The aim here is to find the biaxial strain in the (100) plane at which the in-plane stress of MnFeNi5Pd (P4/mmm) reaches 1.909 GPa, within 0.400 GPa. This is done with calculations using MACE-MPA-0 in MACE. It should be kept in mind that runs are possible only at -1.6, -0.8, +0.8 and +1.6 %.

At +1.6 %, the first calculation gives 3.748 GPa. Because more stretching needs more tensile stress, and the value at this point is too high, it makes sense to move to -0.8 %. This run gave -2.182 GPa. From the last two runs, a straight line would reach the target near +0.86 %. Since the nearest available setting is +0.8 %, the next run uses it and gives 1.972 GPa. With this value inside the tolerance, the search is finished.